The task is to find the biaxial strain in the (0001) plane that brings the in-plane stress of SnS2 (R-3m) to -2.29 GPa, within 0.20 GPa, with rev-vdW-DF2 calculations in CP2K. Runs could be performed at -1.6, -0.8, +0.8 and +1.6 % and at no other settings.

The initial run at -0.8 % yields -1.11 GPa. Since more stretching needs more tensile stress and the present value is too high, -1.6 % is the natural next setting. It yields -2.30 GPa. The result meets the target of -2.29 GPa within the tolerance, so the search stops here.